Calculations with PBEsol, performed in GPAW, are used to locate the share of P replaced by Bi at which PtP2 (Pa-3) has a mean nearest-neighbour distance of 2.244 Å, within 0.030 Å. Calculations are available only at the following settings: 0, 25, 62.5, 75 and 100 %.

Starting at 100 % gives a value of 2.774 Å. Since the first run already used an extreme setting and its result came out too high, there was no choice about the direction of the next step. That step was 75 %, with a result of 2.574 Å. A straight line through the previous two results meets the target at approximately 34 %. Running at the nearest available setting, 25 %, gives 2.360 Å. The step helped but fell short, so the setting is pushed on to 0 %, giving 2.258 Å. This meets the target within the tolerance, and four runs were needed in all.